Our task is to find, among 11 crystals that contain antimony, a crystal with a maximum zone-centre phonon frequency without LO shift of 236.0 cm⁻¹, within 5.0 cm⁻¹. Each candidate gets its own PBE+D3(BJ) calculation in VASP. The table below collects the mean nearest-neighbour distance of each candidate, as earlier calculations give it.

\begin{tabular}{lrr}
\hline
candidate & structure & mean nearest-neighbour distance (Å) \\
\hline
NbSbSe4 & P2/m & 2.62 \\
Mg2SbS2 & P6\_3/mmc & 2.54 \\
InSbI3Cl3 & P3 & 2.72 \\
InSbSe3 & R3m & 2.77 \\
AlSb & wurtzite & 2.66 \\
BiSb3Te4S2 & R3m & 2.92 \\
SbAsSe3 & R3m & 2.74 \\
Sb2S2IBr & Pmn2\_1 & 2.68 \\
Li2AuSb & F-43m & 2.80 \\
SbAsTe2S & R3m & 2.83 \\
AgSbI4 & P3m1 & 3.05 \\
\hline
\end{tabular}

Among crystals that contain antimony, a larger mean nearest-neighbour distance mostly goes with a lower maximum zone-centre phonon frequency without LO shift, judging by earlier results. That guides our choice here.

We try InSbSe3 first and find 204.5 cm⁻¹. The result is below the target, so we go for a smaller mean nearest-neighbour distance. With InSbI3Cl3, at 2.72 Å, we get 234.9 cm⁻¹. This crystal meets 236.0 cm⁻¹, and we need to look no further.